Sought is the crystal among 11 films that contain bismuth with a band gap of 0.99 eV, within 0.10 eV. The band gap is calculated one candidate at a time with r2SCAN in VASP.

The table below lists the mean nearest-neighbour distance of every candidate, as obtained in earlier calculations.

| candidate | crystal structure | film | mean nearest-neighbour distance (Å) |
|---|---|---|---|
| SrPd2BiP(110) | I4mm | 6.6 Å | 2.58 |
| Ni3Sn2Bi2(001) | C2/m | 10.5 Å | 2.57 |
| NaBiF6(001) | Fm-3m | 8.6 Å | 2.04 |
| Ca4Bi2O(100) | I4/mmm | 9.4 Å | 2.70 |
| CaBi2(001) | Cmcm | 4.5 Å | 3.08 |
| NbSi2BiO8(100) | I-4m2 | 6.8 Å | 1.71 |
| NbVBi2O8(100) | I-4m2 | 11.1 Å | 1.87 |
| Na3Bi(0001) | P6_3/mmc | 9.6 Å | 3.14 |
| Al2GaBi3(010) | Imm2 | 6.7 Å | 2.75 |
| La2BiN(100) | P4/nmm | 4.8 Å | 2.48 |
| BiS2(001) | C2/m | 13.2 Å | 2.40 |

Among films that contain bismuth, a larger mean nearest-neighbour distance has mostly been found together with a smaller band gap in earlier calculations, and the search is guided accordingly.

First, NbVBi2O8(100) is calculated. Its band gap is 2.88 eV. The result is too high. La2BiN(100), whose mean nearest-neighbour distance is larger at 2.48 Å, follows and gives 0.94 eV. This crystal is therefore the one that was sought, and the search ends.